**Search among films that contain ruthenium for a target surface energy**

A surface energy of 2.38 J/m², within 0.05 J/m², is the target of this search among 11 films that contain ruthenium. For each candidate, the surface energy is obtained from a separate PBE calculation in CP2K.

The following table lists the mean nearest-neighbour distance of every candidate, as known from earlier calculations.

| candidate | crystal structure | film | mean nearest-neighbour distance (Å) |
|---|---|---|---|
| Al4CoRu(11-20) | R-3m | 6.1 Å | 2.433 |
| Al4RuOs(100) | C2/m | 4.2 Å | 2.606 |
| NiPtRu2(110) | P4mm | 5.7 Å | 2.570 |
| TiTaRu2(110) | P4/mmm | 4.4 Å | 2.564 |
| SrRuO3(001) | Pnma | 5.5 Å | 2.051 |
| RuGe(001) | P2_13 | 4.8 Å | 2.425 |
| NiRuGe2(100) | Pmn2_1 | 7.9 Å | 2.403 |
| Al2NiRu(110) | P4/mmm | 4.2 Å | 2.496 |
| RuO2(100) | rutile | 4.5 Å | 1.910 |
| RhRu(11-20) | R-3m | 8.0 Å | 2.586 |
| TaRu3(111) | Cu3Au type | 8.9 Å | 2.636 |

The choice of candidates is guided by earlier results for films that contain ruthenium, in which a larger mean nearest-neighbour distance mostly goes with a higher surface energy.

1. As the first candidate, TiTaRu2(110) is calculated, and its surface energy comes out as 2.22 J/m².
2. A larger mean nearest-neighbour distance is sought in the next candidate because the last result lies below the target. This leads to Al4RuOs(100), with 2.606 Å, which gives 1.84 J/m².
3. Contrary to expectation, Al4RuOs(100) gives a value further from the target. This indicates that the mean nearest-neighbour distance is not all that counts, and further candidates are considered. A larger mean nearest-neighbour distance is sought in the next candidate because the last result lies below the target. This leads to TaRu3(111), with 2.636 Å, which gives 2.35 J/m².

The search ends here, since this crystal reaches the target of 2.38 J/m² within the tolerance after three runs.